### Finding the share of Ni replaced by Cu that gives Ni (fcc) a set mean nearest-neighbour distance

Using PBEsol in the unnamed code, we searched for the share of Ni replaced by Cu giving a mean nearest-neighbour distance of 2.451 Å for Ni (fcc), to within 0.004 Å. Only the settings 0, 25, 50, 75 and 100 % were accessible to the calculations.

We started at 50 %, which gave 2.465 Å.

The value was above the target, and the direction was not yet known, so we tried 25 % next. This gave 2.464 Å.

The last step went the right way but not far enough, so the next run was at 0 %. It gave 2.449 Å.

That result lay close enough to the target of 2.451 Å, so no further runs were made.

Interpolating between runs, exactly 2.451 Å would have been reached at about 3.3 %.